## Finding a wanted band gap among crystals of space group I-4m2

Using PBE in ABINIT, I calculate the band gap of one candidate at a time until one of 12 crystals of space group I-4m2 reaches 2.387 eV, within 0.100 eV.

For each candidate, the mean nearest-neighbour distance is known from earlier calculations and is given here.

| candidate | mean nearest-neighbour distance (Å) |
|---|---|
| VAlO4 | 1.884 |
| GaIn2As3 | 2.598 |
| LuNbSi2O8 | 1.725 |
| YTaO4 | 2.023 |
| TaAlO4 | 1.948 |
| Zn3Te2S | 2.542 |
| AlGa2As2N | 2.273 |
| TaNbB2O8 | 1.574 |
| Al2GaP3 | 2.384 |
| GaB2P3 | 2.068 |
| HfTiGe2O8 | 1.813 |
| ZrTi2NbO8 | 1.863 |

Earlier results for crystals of space group I-4m2 show that those with a larger mean nearest-neighbour distance mostly have a smaller band gap. I use this to guide my choice.

1. The first candidate is GaIn2As3. Its band gap comes out as 0.000 eV.
2. Since the value is too low, I choose a crystal with a smaller mean nearest-neighbour distance, namely TaAlO4 at 1.948 Å. Its result is 2.425 eV.

That matches the target of 2.387 eV, and I stop after two runs.